**The minimum direct gap of AlB5N6 (Amm2) as a function of pressure**

At what pressure would the minimum direct gap of AlB5N6 (Amm2) reach 2.628 eV, within 0.010 eV? Calculations with LDA in SIESTA 5.4.2 were used to find out. The atomic positions and cells came from an earlier relaxation with PBE+D3(BJ). Only a fixed set of settings was available for the simulations: 0, 1.5, 3 and 4.5 GPa.

The search began at 0 GPa, which gave 2.868 eV.
Since the first run, at one end of the settings, had landed too high, the remaining candidates all lay on one side of it. The calculation at 3 GPa followed and returned 2.717 eV.
The last two runs, joined by a straight line, pointed to roughly 4.8 GPa. At 4.5 GPa, the closest setting on offer, the result was 2.631 eV.
This result fell within the tolerance, so no further runs were needed. In all, the search took three runs.